Control of the density of Al7Cu (C2/m) through the pressure

Using PBEsol in VASP, we searched for the pressure at which Al7Cu (C2/m) has a density of 3.466 g/cm³, within 0.010 g/cm³. Only 0, 1.5, 3 and 6 GPa are available as settings for the runs.

Starting at 6 GPa, we obtain 3.594 g/cm³. The current result is too high. Because pressure raises the density, the search moved to 1.5 GPa, which gave 3.447 g/cm³. The target lies between the results at 1.5 GPa and 6 GPa. The next run is at 3 GPa, between the two. It gives 3.498 g/cm³. No setting met the tolerance. The target of 3.466 g/cm³ lies between the results for 1.5 GPa and 3 GPa, which are neighbouring settings, but neither result is close enough. The closest is 1.5 GPa, with 3.447 g/cm³. A straight line between the two results reaches the target at about 2.1 GPa.